Among 14 crystals that contain cadmium, which one reaches a formation energy of -0.6738 eV/atom, within 0.0700 eV/atom? Candidates are calculated one by one with MACE-MPA-0 in MACE 0.3.16. Earlier calculations give the volume per atom of every candidate, listed below.

| candidate | structure | volume per atom (Å³) |
|---|---|---|
| Mg2Zn2CdS5 | R3m | 22.578 |
| ZnCd2Te3 | P6_3mc | 34.406 |
| ZnCdGePbO6 | R3 | 12.324 |
| MgZnCd2O4 | Pm | 14.379 |
| SrCdO2 | P4/mmm | 15.574 |
| CaZn5CdPd5 | P3m1 | 18.023 |
| Na6CdSn2 | C2/m | 29.637 |
| Hf4Cd3SnO12 | Im-3 | 13.101 |
| ZnCdO2 | Pmmn | 11.877 |
| SrCd | CsCl type | 33.946 |
| CdSe | zinc blende | 30.297 |
| CdSb | Pbca | 30.343 |
| Mg2ZnCdS4 | P4mm | 18.433 |
| ZnCdSeS | Pmm2 | 24.842 |

To pick the next candidate, it helps that earlier results for crystals that contain cadmium show the formation energy mostly rising with the volume per atom: a larger volume per atom tends to mean a higher formation energy. The first candidate is ZnCd2Te3, and its formation energy comes out as -0.4783 eV/atom. Since the result is above the target, I picked SrCd, with a smaller volume per atom of 33.946 Å³, and got -0.3355 eV/atom. Against expectation, SrCd lands further from the target, which shows that volume per atom isn't the only factor. To bring the value down, CdSe is next, as its volume per atom is smaller (30.297 Å³). The result is -0.6374 eV/atom. This crystal matches -0.6738 eV/atom within tolerance, which ends the search.